There are 9 crystals that contain lithium to choose from. We want one with a formation energy of −1.50 eV/atom, give or take 0.07 eV/atom. Each candidate is calculated in turn with r2SCAN in the unnamed plane-wave code.

For each candidate, the mean nearest-neighbour distance comes from earlier calculations. They are listed here.

| candidate | structure | mean nearest-neighbour distance (Å) |
|---|---|---|
| LiCuHgPbTe4 | I-4 | 2.67 |
| Li2Cd2Pd3Pt9 | Fmm2 | 2.73 |
| LiAlO2 | P6_3/mmc | 1.79 |
| LiMg14Hf | Amm2 | 3.09 |
| LiY2Si2 | P4/mbm | 2.70 |
| LiSn2BiO6 | P4/mmm | 2.16 |
| Li8Te3O | Pm-3m | 2.42 |
| Li2GaInO4 | C2/m | 2.04 |
| Ca2LiMg2B3N6 | Fmmm | 1.70 |

Earlier results for crystals that contain lithium show a pattern. Those with a larger mean nearest-neighbour distance mostly have a higher formation energy. This guides the choice of the next candidate.

1. LiAlO2 comes first. It gives −2.73 eV/atom.
2. Too low. Li8Te3O has a larger mean nearest-neighbour distance, namely 2.42 Å, so it comes next. It gives −1.21 eV/atom.
3. Fitting a straight line to the last two results gives a mean nearest-neighbour distance of about 2.30 Å. So LiSn2BiO6 is next, at 2.16 Å. Its result is −1.54 eV/atom.

That matches the target of −1.50 eV/atom. The search ends here, after three runs.